Calculations with RPA@r2SCAN in VASP were run one candidate at a time to find which of 10 crystals that contain vanadium had a formation energy of -2.474 eV/atom, within 0.040 eV/atom. Before these calculations, the structures were relaxed with r2SCAN.

The table below gives the mean atomic mass of every candidate, which was known beforehand.

```
candidate        mean atomic mass (u)
HfTaVN3 (P-6)                      75
V2In (I4/mmm)                      72
NbVN2 (Pmm2)                       43
VCr (CsCl type)                    51
Li3VO4 (I-42m)                     17
VCr3 (Fm-3m)                       52
V3Ni (Pm-3n)                       53
V4C3O (R-3m)                       32
Nb2VCN2 (Amm2)                     46
VW (Fd-3m)                        117
```

Among crystals that contain vanadium, earlier results indicated that the formation energy was mostly higher where the mean atomic mass was higher. The search was guided by this. The first candidate was V3Ni, whose formation energy came out at -0.126 eV/atom. That was too high, so a crystal with a lower mean atomic mass came next: Li3VO4, whose mean atomic mass was 17 u. It gave -2.461 eV/atom. This was the crystal in question, found after two runs.